Our question concerns Al5GaSb3P3 (Cm): which strain along [010] under uniaxial stress yields a uniaxial stress of 1.661 GPa within 0.200 GPa? We proceed by running LDA calculations in VASP. Since calculations could be done at -2, -1, +1 and +2 % only, the question must be answered among these values.

A first calculation at -1 % yields -0.958 GPa. The value so far is too low. Since more stretching needs more tensile stress, the next setting to try is +1 %, which gives 0.885 GPa. Drawing a straight line through the last two results, we expect the target near +1.8 %. We therefore run at +2 %, the closest available setting, and obtain 1.778 GPa. This is within the tolerance, so the search ends here.